Which of 11 crystals that contain tin has a Debye temperature of 351.83 K, within 10.00 K? The Debye temperature is computed one candidate at a time with PBE in VASP.

The mean atomic mass is already known for each candidate:

```
candidate   structure  mean atomic mass (u)
ZnSnAsP            Cc                    72
Hf3SnO8         P-43m                    65
LiSn2SbO6          R3                    46
BaSrTiSnO6       Pmm2                    49
Si4GeSn3        P-43m                    68
Sc3SnC          Pm-3m                    53
Si6SnPb           R3m                    62
Hf2SiSnO8          P2                    53
Mg2SiSnP4         I-4                    40
K2Sn2SbAs        P3m1                    85
Cs2SnF6         P-3m1                    55
```

Earlier results for crystals that contain tin show that a higher mean atomic mass mostly goes with a lower Debye temperature, which guides the choice here.

Starting with LiSn2SbO6: 368.86 K.

Above the target. A higher mean atomic mass is tried with BaSrTiSnO6 (49 u), which gives 509.75 K.

The result of BaSrTiSnO6 moved away from the target, so the mean atomic mass is only part of the picture. Since the value is too high, the next candidate is Hf3SnO8, whose mean atomic mass is higher (65 u). Result: 308.51 K.

A linear estimate from the last two points gives a mean atomic mass of about 62 u. Si6SnPb (62 u) is nearest and gives 354.39 K.

So this one matches 351.83 K, and the search ends here.